At which strain along [010] under uniaxial stress does the density of Co5RuW2 (Amm2) come to 13.64 g/cm³, give or take 0.02 g/cm³? We answer this with r2SCAN runs in VASP 6.6.1. The available settings are limited to -3, -1.5, 0, +1.5 and +3 %, and the answer must be sought among these.

At −1.5 % the first run comes out at 13.55 g/cm³.

With the value too low and knowing that stretching a crystal usually lowers its density, we step over to −3 %. That run gives 13.65 g/cm³.

Close enough to 13.64 g/cm³, so we're done.

By interpolation between runs, 13.64 g/cm³ exactly would sit at about −2.85 %.